The task is to find the volume per atom at which the pressure of AuSb2 (fluorite) reaches 1.6 GPa, within 0.6 GPa. This is determined by calculations with LDA in the unnamed code. Runs are limited to 22.607, 23.262, 23.918, 24.826, 25.228 and 25.84 Å³.

The search starts at 25.84 Å³, with a result of -1.7 GPa. The last value is too low. Because a smaller volume means a higher pressure, the search moves to 24.826 Å³. The result there is 1.9 GPa. The deviation from the target is within the tolerance, which ends the search. An interpolation between the runs places the exact value of 1.6 GPa near 24.910 Å³.